The task is to find the pressure at which the minimum direct gap of H2C4SN (P2_1/c) reaches 2.92 eV, within 0.01 eV. Each run is an r2SCAN+rVV10 calculation in VASP 6.6.1. The workflow accepts 0, 2, 4 and 6 GPa as settings and no others.

At 0 GPa, the first run yields 3.04 eV. With the first run at an end of the range and its value too high, only one direction is left to explore. The workflow continues with 2 GPa: 2.92 eV. With this result inside the tolerance, the workflow finishes after two runs.